Identifying a crystal with the target density among crystals that contain scandium

Among 11 crystals that contain scandium, we look for one with a density of 3.4 g/cm³ within 0.1 g/cm³, calculating candidates one at a time with LDA in CP2K 2026.2.

The table gives the known mean atomic mass of each candidate.

```
candidate        structure  mean atomic mass (u)
ScInGe2Te5            P3m1                   105
ScP            zinc blende                    38
ScInGe2Sb2Te8          R3m                   112
ScNi6TeC2S              Pm                    53
ScAl3N4              P-43m                    23
ScInO3                P3m1                    42
YScAs2              P4/mmm                    71
ScInTe3               P3m1                   109
ScInN2               P-4m2                    47
YScInN3               I4mm                    48
ScAl2In2N5            C2/m                    40
```

The choice uses the trend found earlier for crystals that contain scandium: a higher mean atomic mass mostly comes with a higher density.

The search begins with ScInO3, with a density of 6.1 g/cm³. The value exceeds the target, so ScAl3N4, with a lower mean atomic mass of 23 u, comes next and gives 3.4 g/cm³. This is the crystal sought, and the search ends.